# Which biaxial strain in the plane normal to [001] gives P (black phosphorus) the wanted volume per atom

This search looks for the biaxial strain in the plane normal to [001] at which the volume per atom of P (black phosphorus) comes to 17.94 Å³, within 0.02 Å³, using PBE+D3(BJ) in the unnamed plane-wave code. Only the settings -2.64, -2.56, -0.56, 0, +0.48, +1, +1.93 and +2.3 % are available for runs.

Starting at 0 %, the calculation gives 17.63 Å³. Because stretching a crystal usually gives it more volume, a result that is too low points to +1.93 % as the next setting. That run gives 17.88 Å³.

A straight line through the last two runs reaches the target at about +2.393 %. The nearest available setting is +2.3 %, which gives 17.94 Å³. With the result inside the tolerance around the target of 17.94 Å³, the search finishes after three runs.